**Finding the biaxial strain in the (010) plane that sets the strain normal to the plane of W2MoSi6 (C2/m)**

The goal is a strain normal to the plane of -0.32 % for W2MoSi6 (C2/m), within 0.06 %. We vary the biaxial strain in the (010) plane and calculate with MACE-MPA-0 in MACE. Calculations are available only at -1, -0.5, +0.5 and +1 %.

Run one uses -1 % and gives 0.65 %. Because a crystal that is stretched in a plane usually gets thinner across it, a result that is too high points to -0.5 %. That setting gives 0.32 %. A linear estimate from the last two runs gives about +0.47 %. We run at +0.5 %, the closest setting, and obtain -0.31 %. It matches the target of -0.32 % within the tolerance. No further runs are needed.